We seek the strain along [11-20] under uniaxial stress at which Pb5Te4Se (R-3m) has a density of 7.885 g/cm³, within 0.009 g/cm³. The calculations use MACE-MPA-0 in MACE 0.3.16. We can run the calculation at -4.5, -3, -1.5 and 0 %, and at no other setting.

We start at −1.5 %. The result is 7.904 g/cm³. The value so far is too high. We know that stretching a crystal usually lowers its density. The next setting is therefore 0 %. It gives 7.861 g/cm³. The search ends without a match. Neighbouring settings −1.5 % and 0 % bracket the target 7.885 g/cm³. Both results lie outside the tolerance. Setting −1.5 % comes closest, with 7.904 g/cm³. Interpolating between the two gives about −0.8 %.